Formation energy of CaAgP (P-62m) as a function of share of P replaced by As

Task: find the share of P replaced by As at which CaAgP (P-62m) has a formation energy of -0.9038 eV/atom, give or take 0.0020 eV/atom. Each run uses r2SCAN in VASP 6.6.1. We can only run the calculations at 0, 33.3, 66.7 and 100 %.

To begin, we take 0 %. This yields -0.8686 eV/atom.

Starting at an extreme setting gave a value that was too high. Only one direction is now open. The next run uses 33.3 % and returns -0.8813 eV/atom.

From the last two runs, a linear estimate gives roughly 92 %. The closest setting we can use is 100 %. There the value is -0.9043 eV/atom.

That lies within the tolerance. The search is complete after three runs.

The runs above are summarised in the table that follows, in the order in which they were made.

```
share replaced (%)  formation energy (eV/atom)
0                                      -0.8686
33.3                                   -0.8813
100                                    -0.9043
```